I want to know at which isotropic strain the shortest interatomic distance of TiAl (P4/mmm) reaches 2.751 Å, within 0.005 Å. I answer this with LDA calculations in the unnamed plane-wave code. The available runs cover -3, -2.5, -2, -1.5, -1, -0.5, 0, +0.5, +1, +1.5, +2, +2.5 and +3 % and nothing in between.

I start at 0 % and get 2.766 Å. With the value too high, I used what is known from physics: stretching the lattice lengthens the bonds. That pointed me to -1.5 %, and the run gave 2.725 Å. From a straight line through the last two runs I expect the target near -0.55 %, so I go to -0.5 %, the closest available. The result is 2.752 Å. That is within the tolerance, so I ended the search here after three runs.